At which biaxial strain in the (0001) plane does the band gap of ScAgSe2 (P-3m1) reach 0.71 eV? We allow a tolerance of 0.01 eV and find the answer with rev-vdW-DF2 calculations in CP2K. To answer this, we work with a short list of settings: -0.75, 0, +0.75 and +1.5 %. No other settings can be used for the runs.

To start, we run the calculation at 0 %. It gives 0.61 eV.
The value is below the target. With only one result, we do not yet know which direction raises it, so we try +1.5 % next and get 0.71 eV.
Because this is within the tolerance, the search is finished after two runs.